Screening crystals that contain hafnium for a given maximum zone-centre phonon frequency without LO shift

We search 13 crystals that contain hafnium for a maximum zone-centre phonon frequency without LO shift of 167.9 cm⁻¹, within 20.0 cm⁻¹. Each candidate is calculated in turn with r2SCAN in the unnamed plane-wave code. Earlier calculations provide the volume per atom for each candidate, as listed in the table.

| candidate | volume per atom (Å³) |
|---|---|
| ZrHfAsC (P3m1) | 16.20 |
| Cs4HfGeCl12 (R-3m) | 31.37 |
| HfTi2N3 (I4/mmm) | 10.34 |
| HfPtSn (half-Heusler) | 21.29 |
| Hf2Nb2C3 (I4/mmm) | 13.37 |
| ZrHfTi2O8 (Cmm2) | 11.54 |
| HfMo (CsCl type) | 18.12 |
| HfZn2SnO6 (R3) | 11.41 |
| MgHfO3 (R-3) | 11.46 |
| Hf2SiSnO8 (I-4m2) | 11.94 |
| HfZnN2 (P3m1) | 12.05 |
| HfTaC (P3m1) | 14.90 |
| HfNb3N4 (P-6m2) | 10.87 |

For crystals that contain hafnium, a larger volume per atom mostly goes with a lower maximum zone-centre phonon frequency without LO shift. The search uses this trend to pick candidates.

We start with HfTaC. The calculated maximum zone-centre phonon frequency without LO shift is 597.2 cm⁻¹. The value exceeds the target. A larger volume per atom is called for. HfPtSn has 21.29 Å³ and gives 171.4 cm⁻¹. This is the crystal that was looked for. The search took two runs.